**Locating the biaxial strain in the (001) plane that gives SrMgF4 (Cmc2_1) a chosen volume per atom**

The aim is to find the biaxial strain in the (001) plane at which the volume per atom of SrMgF4 (Cmc2_1) reaches 13.702 Å³, to within 0.030 Å³. Calculations with PBE in VASP are used for this. The choice of setting is confined to -2, -1, 0, +1 and +2 %.

A first run at -2 % yields 13.624 Å³.

With the result too low and given that stretching a crystal usually gives it more volume, the search moves to 0 %: 13.902 Å³.

Drawing a straight line through the last two results gives about -1.4 %, so the next run is at -1 %, the nearest setting. It gives 13.760 Å³.

No available setting gives 13.702 Å³ within the tolerance. The neighbouring settings -2 % and -1 % bracket it, and -1 % is the closer, with 13.760 Å³. On a straight line between them, the target is reached at about -1.4 %.